The task is to find, among 11 films with (100) faces that contain oxygen, one with an ionisation energy of 8.767 eV to within 0.100 eV. I run r2SCAN in the unnamed code for one candidate after another. I list below the known mean nearest-neighbour distance of the candidates, as obtained in earlier calculations.

| candidate | crystal structure | film | mean nearest-neighbour distance (Å) |
|---|---|---|---|
| LiInO2(100) | I4_1/amd | 4.3 Å | 2.1339 |
| SrCu2O3(100) | Cmmm | 7.8 Å | 1.9809 |
| Ga2O3(100) | Pbcn | 14.7 Å | 1.9115 |
| ZrGeO4(100) | C2/m | 5.6 Å | 1.8711 |
| Sr2GaSbO6(100) | I4/m | 8.3 Å | 2.0160 |
| Sr2HfSnO6(100) | I4/m | 11.5 Å | 2.1177 |
| Sr2ZrTiO6(100) | I4/m | 11.2 Å | 2.0480 |
| Sr2TiSnO6(100) | I4/m | 5.6 Å | 2.0068 |
| Li2MgZrO4(100) | I-4m2 | 4.2 Å | 2.0457 |
| GeO2(100) | rutile | 13.3 Å | 1.8544 |
| BaY2NiO5(100) | Immm | 3.7 Å | 2.1683 |

In earlier results for films with (100) faces that contain oxygen, the ionisation energy mostly went down when the mean nearest-neighbour distance went up. This guides the search.

1. First I calculate Sr2TiSnO6(100) and get 5.639 eV.
2. The result is below the target. Next is GeO2(100), with a smaller mean nearest-neighbour distance of 1.8544 Å, which gives 8.748 eV.

This crystal meets the target, and I end the search.